**Finding a crystal with a given volume per atom among crystals that contain aluminium**

This search covers 11 crystals that contain aluminium. The target volume per atom is 29.377 Å³, with a tolerance of 0.600 Å³. One candidate at a time is calculated with PET-OMAD-S, using UPET 0.3.1.

The mean atomic mass of all candidates is already available. It is listed below.

| candidate | structure | mean atomic mass (u) |
|---|---|---|
| Ti8Al4CN3 | P2/m | 34.06 |
| Al2GaInSb2P2 | Cm | 68.00 |
| AlBP2 | R3m | 24.93 |
| AlGaIn2As4 | Cm | 78.25 |
| Al7InN8 | Cm | 25.98 |
| Al5BiSb4 | I-4m2 | 83.09 |
| Sc2AlP3 | P-6m2 | 34.97 |
| LaTiAlSnO6 | F-43m | 42.85 |
| Al5GaAs6 | Pmm2 | 54.51 |
| AlGaBSb3 | Imm2 | 78.80 |
| Sc6AlInN8 | P2 | 32.72 |

Earlier results for crystals that contain aluminium show a pattern. Those with a higher mean atomic mass mostly have a larger volume per atom. This guides our choice among them.

We start with Al5GaAs6. The calculation gives 22.877 Å³.

Since the result is too low, the next candidate has a higher mean atomic mass. It is AlGaIn2As4, whose mean atomic mass is 78.25 u. The calculation gives 25.500 Å³.

The value is too low. We therefore choose a crystal with a higher mean atomic mass. That crystal is Al5BiSb4, with 83.09 u. It gives 29.682 Å³.

The value meets the target of 29.377 Å³. The search ends with this crystal.